**Density of states near the Fermi level of IrSn (NiAs type) as a function of thickness of a film with (10-10) faces**

For IrSn (NiAs type), we look for the thickness of a film with (10-10) faces that brings the density of states near the Fermi level to 1.031 states/eV per atom, to within 0.030 states/eV per atom, using PBE calculations in Quantum ESPRESSO 7.5. The structures used here had been relaxed beforehand with a different method, PBEsol. Runs can be done only at 3.5, 6.9, 10.4 and 13.8 Å, and at no other settings.

We start at 13.8 Å, which gives 0.451 states/eV per atom. Run one used an extreme setting, and its value was too low. That leaves settings on one side only, and 6.9 Å comes next, giving 0.475 states/eV per atom.

The last step went the right way but not far enough, so the next run goes further, to 3.5 Å. It gives 1.052 states/eV per atom. That is within tolerance of the target, so the search stops here after three runs.